## Tuning the thickness of a film with (110) faces to reach a chosen minimum direct gap in BN (zinc blende)

Take BN (zinc blende). We change its thickness of a film with (110) faces until the minimum direct gap is 2.91 eV, within 0.02 eV. The calculations are PBEsol, done in Quantum ESPRESSO. Nothing between the listed points is computed. The available settings are 3.8, 8.9, 14 and 19.1 Å.

The first run is at 3.8 Å. It gives 0.57 eV. At the extreme setting used first, the computed value is too low. The remaining settings lie on a single side, and 8.9 Å is taken next. It gives 2.63 eV. Still short of the target, though moving the right way. At 14 Å we get 2.90 eV. This is close enough to 2.91 eV. We are done, after three runs.